**Screening crystals that contain aluminium by volume per atom**

Here is the search for a volume per atom of 28.615 Å³, within 0.800 Å³, among 13 crystals that contain aluminium. The volume per atom was calculated for one candidate at a time, with PET-OMat-S in UPET. For guidance, the table below gives the known mean atomic mass of each candidate.

| candidate | mean atomic mass (u) |
|---|---|
| Al2NiRu (I4/mmm) | 53 |
| Al3NiCuRu (P3m1) | 51 |
| AlGa2InSb4 (P-4m2) | 96 |
| Ba2TaAlO6 (Fm-3m) | 58 |
| MgAl2Ge2 (P-3m1) | 45 |
| LuAlO3 (R3m) | 50 |
| LaAl2FeO6 (Fm-3m) | 34 |
| TiAl6W (C2/m) | 49 |
| Cr4AlSnC2 (P-6m2) | 47 |
| MnAl4FeMo6 (I4mm) | 66 |
| AlPd6BBi (P-6) | 98 |
| AlIn4Sb2P3 (R3m) | 82 |
| AlGa2In2Sb5 (C222_1) | 100 |

Among crystals that contain aluminium, a higher mean atomic mass usually goes with a larger volume per atom, at least in earlier results. That steered which candidates I picked.

The search began with TiAl6W, giving 15.406 Å³. With the result too low, I turned to AlIn4Sb2P3, which has a higher mean atomic mass (82 u), and obtained 28.979 Å³. So this is the crystal in question, and the search ended after two runs.